Finding the share of Ge replaced by Si at which Li9Ge4 (P6_3/mmc) reaches a given formation energy

The task is to find the share of Ge replaced by Si at which Li9Ge4 (P6_3/mmc) has a formation energy of −0.2477 eV/atom, within 0.0040 eV/atom, using PBE in GPAW. Calculations are available only at the following settings: 0, 37.5, 62.5, 87.5 and 100 %.

At 0 %, the first run yields −0.3468 eV/atom. Since the first run sat at the edge of the available settings and fell short, the next run uses 62.5 % from the remaining side. The result is −0.2834 eV/atom. A linear estimate from the last two runs points to about 98 %. The closest setting available is 100 %, which gives −0.2505 eV/atom. The value falls inside the tolerance around the target, −0.2477 eV/atom, and the search ends.